**Band gap of crystals that contain scandium: locating a target value**

Search among 9 crystals that contain scandium for a band gap of 2.7 eV, within 0.1 eV. Each candidate is calculated separately with PBEsol, using the unnamed code. Earlier calculations give the volume per atom for each candidate, as listed below.

```
candidate            volume per atom (Å³)
NaScZn4P4 (P2/m)                    17.32
Sc4GaN5 (I4/m)                      10.86
YSc2Al2N5 (R-3m)                    10.63
Sc4InBAs6 (P3m1)                    23.58
ScAlGa4In2O12 (P1)                  11.20
Sc3AlGaN5 (Cm)                      10.30
ScFe2 (cubic Laves)                 13.34
Sc2GaN3 (Cmc2_1)                    12.43
ScAlBN3 (P3m1)                      10.11
```

Within crystals that contain scandium, earlier results show that candidates with a larger volume per atom mostly have a smaller band gap. The next candidate is chosen accordingly. Sc4InBAs6 is calculated first and gives 0.3 eV. Since the value is below the target, we move to a smaller volume per atom and take ScFe2, whose volume per atom is 13.34 Å³. The result is 0.0 eV. ScFe2 breaks the rule of thumb: its result is further from the target. Other factors than the volume per atom matter here. The search continues. To raise the result, ScAlBN3 is taken next, with a smaller volume per atom of 10.11 Å³. It gives 2.7 eV. This crystal meets the target 2.7 eV within the tolerance, so it is the one sought. The search ends after three runs.